The question is at which share of Y replaced by Sc the density of YNiBi (half-Heusler) reaches 8.91 g/cm³, within 0.01 g/cm³. Calculations with PET-OMAD-S in UPET are used to answer it. Runs can be carried out at 0, 25, 50, 75 and 100 %, and at no other setting.

The first setting tried is 25 %. It gives 9.00 g/cm³. The result lies above the target. A single run gives no direction, so the next run is at 50 %. This yields 8.95 g/cm³. A straight line through the last two runs reaches the target at about 70 %. The nearest available setting is 75 %, which gives 8.91 g/cm³. The target of 8.91 g/cm³ is thus met within the tolerance. The search ends after three runs.

The following table summarizes every run in chronological order.

| share replaced (%) | density (g/cm³) |
|---|---|
| 25 | 9.00 |
| 50 | 8.95 |
| 75 | 8.91 |